Let us find the biaxial strain in its plane at which Ta2NiSe5 (single layer) reaches a film height of 4.144 Å, to within 0.020 Å. We try settings one at a time, calculating each with MACE at the MACE-MPA-0 level. The available settings are limited to 0, +1.5, +3 and +4.5 %.

We start at 0 %. The result is 4.442 Å. We began at one end of the range and got a value above the target. The search can only continue in one direction now. Trying +1.5 % gives 4.319 Å.

A linear estimate from the last two runs puts the target at roughly +3.6 %. The nearest setting we can use is +3 %, which gives 4.200 Å. We moved in the right direction, just not far enough. The next run, at +4.5 %, gives 4.090 Å. Here the search runs out of settings. Between the neighbours +3 % and +4.5 % the result passes through 4.144 Å, but neither lands within the tolerance. We report +4.5 % as the closest, with 4.090 Å, and note that a straight line between the two results meets the target at about +3.8 %.